The pressure at which the lattice parameter c of CdSiAs2 (P3m1) equals 6.759 Å within 0.004 Å is sought. Calculations are carried out with LDA in GPAW. Calculations can be performed only at 0, 1, 2 and 3 GPa.

A first calculation at 0 GPa yields 6.769 Å. The next setting is 2 GPa, since the value so far is too high and pressure usually shortens the lattice parameters. The run with 2 GPa returns 6.727 Å. Between 0 GPa and 2 GPa, where the target is known to lie, a run at 1 GPa is made and gives 6.747 Å. The search is closed without a setting that meets the tolerance. For 0 GPa and 1 GPa, neighbouring settings, the results enclose the target of 6.759 Å, but both miss it by more than allowed. 0 GPa gives the closer result, 6.769 Å. From a linear fit through the two results, about 0.5 GPa is estimated for the target.